## Identification of a crystal with a given formation energy from among crystals of four elements

Among 9 crystals of four elements, one is sought whose formation energy equals −1.95 eV/atom within 0.06 eV/atom. The candidates are calculated one after the other with revPBE in GPAW 26.7.0.

The values of mean nearest-neighbour distance from earlier calculations are collected in the following table.

| candidate | structure | mean nearest-neighbour distance (Å) |
|---|---|---|
| YAlGaN3 | Imm2 | 2.1207 |
| AlIn2AsP2 | Cm | 2.4951 |
| Al3SbAsP | Imm2 | 2.5029 |
| Ba2LaPO6 | Fm-3m | 2.0793 |
| Ta2VMoC2 | P3m1 | 2.1397 |
| ZrTaCN | P3m1 | 2.2496 |
| MgSnSeS | R3m | 2.7860 |
| Al6Ga2As7P | Cm | 2.4736 |
| SnPbTeSe | R3m | 3.0739 |

Earlier results for crystals of four elements show that those with a larger mean nearest-neighbour distance mostly have a higher formation energy. This guides the choice of candidates. For Ta2VMoC2, the first candidate, the calculation gives −0.48 eV/atom. The value is too high. Taking Ba2LaPO6 next, whose mean nearest-neighbour distance is 2.0793 Å and thus smaller, gives −2.47 eV/atom. To raise the result, the search moves to a larger mean nearest-neighbour distance: YAlGaN3, with 2.1207 Å, gives −0.65 eV/atom. The search therefore ends without a match. On the evidence of the results so far and the rule that guided the search, the wanted crystal should have a mean nearest-neighbour distance between 2.0793 Å and 2.1207 Å, yet none of the untried candidates falls within that interval. The closest value obtained was that of Ba2LaPO6, at −2.47 eV/atom.